## Finding a crystal with a target density among crystals of two elements

The task is to pick, from 10 crystals of two elements, a crystal whose density is 2.44 g/cm³, within 0.30 g/cm³. The density is computed with PBE in VASP, one candidate after another. As a guide, the mean atomic mass of all candidates is listed here.

```
candidate    structure  mean atomic mass (u)
GaN           P4_12_12                  41.9
FeO2            P6/mmm                  29.3
Cu2Au      cubic Laves                 108.0
CdS5          P2_12_12                  45.5
BiAs3       Cu3Au type                 108.4
Ca2B3            P-3m1                  22.5
GeCl5            F-43m                  41.6
WTe3        Cu3Au type                 141.7
Ga2B          I4_1/amd                  50.1
Sb8H             Pm-3m                 108.3
```

For crystals of two elements, earlier results show that those with a higher mean atomic mass mostly have a higher density. That helps decide which candidate to try next.

1. The first candidate is Sb8H, with a density of 6.73 g/cm³.
2. The value is above the target. A crystal with a lower mean atomic mass is needed, so I took CdS5 (mean atomic mass of 45.5 u), and it gives 2.31 g/cm³.

So this is the one, and the search ends after two runs.